# Searching among crystals that contain zinc for a chosen band gap

This section searches 10 crystals that contain zinc for one with a band gap of 0.76 eV, to within 0.10 eV. Candidates are calculated one at a time with optB88-vdW in CP2K 2026.2. The crystal structures used here had been relaxed beforehand with PBE. The following table gives the mean atomic mass of each candidate, which is known beforehand.

| candidate | structure | mean atomic mass (u) |
|---|---|---|
| ZnSiN2 | Pna2_1 | 30.4 |
| Mg3ZnSi4N8 | P1 | 22.7 |
| ZnIr | NiAs type | 128.8 |
| TiZnO3 | R3c | 32.2 |
| ZnGeN2 | Pna2_1 | 41.5 |
| MgZnSi2N4 | Pc | 25.2 |
| Zn5Pt3 | Pmm2 | 114.0 |
| Zn4Cd4SeS7 | P3m1 | 63.4 |
| Ba2ZnMoO6 | Fm-3m | 53.2 |
| ZnNiCu2 | P4/mmm | 62.8 |

Earlier results for crystals that contain zinc indicate that a higher mean atomic mass mostly goes together with a smaller band gap. The choice of candidates was based on this.

1. For MgZnSi2N4, the first candidate, the band gap is 3.45 eV.
2. Since the result lies above the target, the next candidate should have a higher mean atomic mass. This is Zn4Cd4SeS7, with 63.4 u, and its calculation gives 1.03 eV.
3. The value exceeds the target, and the search therefore moves to a higher mean atomic mass. For Zn5Pt3, with a mean atomic mass of 114.0 u, the result is 0.00 eV.

After three runs, the search stops here. The mean atomic mass of the wanted crystal should lie between 63.4 u and 114.0 u, as follows from the results gathered so far and from the rule used to guide the search. No untried candidate has a mean atomic mass in this range, and the nearest value found was 1.03 eV for Zn4Cd4SeS7.